Calculations with PBE, performed in Elk 10.4.9, are used to find the biaxial strain in the (111) plane that brings the minimum direct gap of Be4Se3S (P-43m) to 2.523 eV within 0.010 eV. The set of settings for which runs are possible is limited to -3, -2, -1 and 0 %.

Starting at 0 %, the calculation yields 2.604 eV. With the first run placed at the extreme setting and its value too high, all remaining candidates lay on one side. Of these, -2 % was calculated next and yielded 2.439 eV. A linear estimate from the last two runs places the target at about -1.0 %. The calculation is therefore performed at -1 %, the closest available setting, and yields 2.528 eV. The target value, 2.523 eV, is thus reached within the tolerance, and the search was stopped.

The runs are summarized below in chronological order.

```json
[
  {"strain (%)": 0, "minimum direct gap (eV)": 2.604},
  {"strain (%)": -2, "minimum direct gap (eV)": 2.439},
  {"strain (%)": -1, "minimum direct gap (eV)": 2.528}
]
```